# Which of the films with (010) faces has the wanted ionisation energy

The task is to find, among 13 films with (010) faces, a crystal with an ionisation energy of 6.413 eV, give or take 0.100 eV. We compute the candidates one by one with revTPSS in VASP. The structures were relaxed beforehand with r2SCAN. For each candidate, the band gap is known from earlier calculations:

| candidate | crystal structure | film | band gap (eV) |
|---|---|---|---|
| V2O5(010) | Pmmn | 17.5 Å | 1.07 |
| ScTaO4(010) | P-1 | 15.3 Å | 2.51 |
| PbTe(010) | NiAs type | 15.5 Å | 0.48 |
| Y2Si2O7(010) | P2_1/c | 16.2 Å | 4.46 |
| Cd3Se2S(010) | Cmc2_1 | 11.0 Å | 1.43 |
| Sr2PdO3(010) | Immm | 8.0 Å | 0.23 |
| In3AsP2(010) | Imm2 | 18.9 Å | 0.77 |
| KClO3(010) | P2_1/m | 5.6 Å | 5.91 |
| PbF2(010) | Pnma | 7.7 Å | 4.56 |
| ZrHfO4(010) | Pc | 5.2 Å | 4.20 |
| Sc3AlInN5(010) | Imm2 | 9.0 Å | 0.97 |
| In3Sb2As(010) | Imm2 | 6.8 Å | 0.34 |
| Al2GaAs2P(010) | Imm2 | 11.9 Å | 1.12 |

For films with (010) faces, those with a larger band gap mostly have a higher ionisation energy. We use this to choose the next candidate.

The first candidate is In3AsP2(010). Its ionisation energy comes out as 5.008 eV. Below target. ScTaO4(010) has a larger band gap, 2.51 eV, and gives 3.492 eV. This breaks the rule of thumb: ScTaO4(010) lands further from the target. The band gap is only a rough guide. The search goes on. Since the result is too low, the next candidate has a larger band gap: PbF2(010), at 4.56 eV, giving 6.523 eV. Fitting a straight line to the last two results points to about 4.49 eV in band gap. Among those left, Y2Si2O7(010) is nearest with 4.46 eV. Its result is 6.407 eV. This is the crystal we wanted. We stop here.